The task is to find, among 11 crystals that contain titanium, a crystal with a density of states near the Fermi level of 0.354 states/eV per atom, within 0.020 states/eV per atom. We calculate the density of states near the Fermi level for one candidate after another, with PBEsol in VASP. For reference, we list the mean nearest-neighbour distance of each candidate. These values come from earlier calculations.

\begin{tabular}{lrr}
\hline
candidate & structure & mean nearest-neighbour distance (Å) \\
\hline
Ti3AlGe & Pm-3m & 2.50 \\
TiVGe & I4/mmm & 2.56 \\
TiMo2 & Fmmm & 2.67 \\
Ti3Ru2 & I4/mmm & 2.62 \\
HfTiNbN3 & I4mm & 2.12 \\
HfTiS4 & R-3m & 2.47 \\
ZrHf2Ti2N5 & I4/mmm & 2.17 \\
Ti2Al4W3 & C222 & 2.66 \\
ZrTi2Si2 & I4/mmm & 2.52 \\
HfTiSi2 & Pmc2\_1 & 2.52 \\
Zr2HfTi2N5 & Immm & 2.18 \\
\hline
\end{tabular}

Earlier results for crystals that contain titanium show that those with a larger mean nearest-neighbour distance mostly have a higher density of states near the Fermi level. We use this to guide the choice of candidates.

The first candidate is Ti3Ru2, and its density of states near the Fermi level comes out as 0.493 states/eV per atom. We are above the target, and a crystal with a smaller mean nearest-neighbour distance comes next: Ti3AlGe, at 2.50 Å. Its result is 0.934 states/eV per atom. The calculation for Ti3AlGe moved away from the target. This shows that the mean nearest-neighbour distance is not the only thing that counts, and we continue. We are above the target, and a crystal with a smaller mean nearest-neighbour distance comes next: HfTiNbN3, at 2.12 Å. Its result is 0.367 states/eV per atom. This crystal is the one we were looking for, so the search ends here.